**Searching among crystals that contain tellurium for a given minimum direct gap**

This section searches 16 crystals that contain tellurium for a minimum direct gap of 1.367 eV, with a tolerance of 0.100 eV. The minimum direct gap is calculated for each candidate in turn, with TASK in GPAW. Structural relaxation was done beforehand with PBEsol, a different method from that of the calculations themselves. The candidates and their known mean atomic mass are as follows:

```
candidate	structure	mean atomic mass (u)
Pb2TeSe	R-3m	155.2
ZnPbTe2	R3m	131.9
MgZnCdTe3	P3m1	97.5
Cd2TeSe	P3m1	107.8
ZnHg2Te2S	Imm2	125.6
Ge4Te2SeS	Pm	82.1
BeTe	zinc blende	68.3
Zn4TeSe3	P-43m	78.3
CaTe	rock salt	83.8
Mg4TeSe3	P-43m	57.7
Cd4TeSe3	P-43m	101.8
In3AuP2Te2	P-4m2	107.3
Pb2TeSe	P3m1	155.2
Cd2HgTe2Se	I-4m2	126.6
CdHgTeS	P3m1	118.2
Mg4TeS3	Cm	40.1
```

In earlier results for crystals that contain tellurium, mean atomic mass and minimum direct gap have mostly moved in opposite directions, a higher mean atomic mass going with a smaller minimum direct gap. This helps decide which candidate to try.

The first candidate is ZnPbTe2, with a minimum direct gap of 2.358 eV. Since the value is too high, the search turns to a higher mean atomic mass, choosing Pb2TeSe (R-3m) (155.2 u). It gives 1.378 eV. Since the value is within the tolerance, this crystal is the answer, and no further crystals need to be checked.